This report follows a search among 10 crystals that contain cadmium. The target is a maximum zone-centre phonon frequency without LO shift of 579.5 cm⁻¹ within 10.0 cm⁻¹, and we calculate each candidate with PBEsol in VASP.

The table shows the mean nearest-neighbour distance of every candidate, taken from earlier calculations.

```
candidate           structure  mean nearest-neighbour distance (Å)
Zn2CdTeS2                P3m1                               2.4301
MgMnCd2S4                  Pm                               2.4326
ZnCdO2                  P-4m2                               2.0362
InCdAsS                   R3m                               2.5607
Mg2Zn2CdSe5             I-4m2                               2.5072
Cd2PI                    P3m1                               2.5928
In2CdO4                spinel                               2.1911
CdHF             half-Heusler                               2.2943
Cs2CdS2O6                R-3m                               1.8982
CsCdF3       cubic perovskite                               2.4207
```

The search relies on earlier results for crystals that contain cadmium, in which a larger mean nearest-neighbour distance mostly comes with a lower maximum zone-centre phonon frequency without LO shift.

For Cd2PI, the first candidate, we get 300.3 cm⁻¹. Too low. We therefore turn to CdHF, whose mean nearest-neighbour distance is smaller at 2.2943 Å, and obtain 559.6 cm⁻¹. By linear estimate from the last two results, the target lies near a mean nearest-neighbour distance of 2.2714 Å. The closest remaining candidate, In2CdO4 at 2.1911 Å, gives 584.3 cm⁻¹. With this result the crystal matches 579.5 cm⁻¹, and the search stops after three runs.